Among 12 crystals that contain bismuth, we search for one with a formation energy of -2.1081 eV/atom, within 0.0900 eV/atom, calculating each candidate in turn with PBEsol in Quantum ESPRESSO 7.5.

We already know the mean atomic mass for all candidates. Here are the values.

```
candidate	structure	mean atomic mass (u)
AlRuBi2O6	C2/m	64.20
NaBiSe2	R3m	97.48
LaAl2BiO6	P4_2/mcm	49.78
RbLiBi2O6	R3	60.64
CaHgBi	half-Heusler	149.88
AgBiPI	R3m	118.68
LiScNbBiO6	Pm	44.98
Al2BBiO6	C2	36.97
Sc2BiSbS4	C2	68.61
Au2Bi	P6_3/mmc	200.97
Ba3BiN	Pm-3m	127.00
Mg6BiSb3	Cm	72.01
```

In earlier results for crystals that contain bismuth, candidates whose mean atomic mass is higher mostly have a formation energy that is higher. This guides which one the search tries.

1. We begin with LaAl2BiO6, which gives -2.7818 eV/atom.
2. Too low. We turn to Mg6BiSb3, whose mean atomic mass is higher at 72.01 u, and obtain -0.3430 eV/atom.
3. A linear estimate places the target at a mean atomic mass of about 55.92 u. The candidate nearest to that is RbLiBi2O6, at 60.64 u, and it gives -1.0769 eV/atom.

After three runs, the search ends without a match. The results so far and the rule that guides the search put the mean atomic mass of the wanted crystal between 49.78 u and 60.64 u, yet none of the untried candidates falls in that range. The closest result belongs to LaAl2BiO6, at -2.7818 eV/atom.